## The biaxial strain in its plane needed for a set mean nearest-neighbour distance of ScInTe2S (single layer)

Goal: the biaxial strain in its plane at which ScInTe2S (single layer) has a mean nearest-neighbour distance of 2.719 Å, within 0.002 Å. Calculations with PBEsol in GPAW. Runs are possible only at -2, -1, 0, +1 and +2 %.

Run 1, at 0 %, gives 2.738 Å. Because stretching a crystal usually moves its atoms apart and the current value is too high, -1 % is tried next. It gives 2.728 Å. A straight line through the last two results points to about -1.9 %. -2 % is the nearest setting and gives 2.719 Å. The target of 2.719 Å is met within tolerance, so the search stops here.